The aim is to find, among 9 crystals of space group C2/m that contain oxygen, one with a minimum direct gap of 5.92 eV to within 0.10 eV. I compute the minimum direct gap for one candidate at a time using r2SCAN in VASP. The geometries come from an earlier relaxation with LDA, not from the method used for the properties. For guidance, the table below gives the known mean atomic mass of each candidate.

```
candidate	mean atomic mass (u)
MgSn2O4	46.53
ZrTi3O8	30.23
Si3GeO8	23.74
Ta2O5	63.13
AgBiO2	87.21
Si3SnO8	27.58
AlInO3	37.96
Al2O3	20.39
In2Si2O7	36.16
```

In earlier results for crystals of space group C2/m that contain oxygen, candidates with a higher mean atomic mass mostly showed a smaller minimum direct gap. I choose the next candidate accordingly.

For the first candidate, Ta2O5, the calculation gives 2.56 eV. Too low. A crystal with a lower mean atomic mass comes next, namely Al2O3 at 20.39 u, which gives 5.96 eV. Al2O3 reaches the target with 5.96 eV, after two runs in total.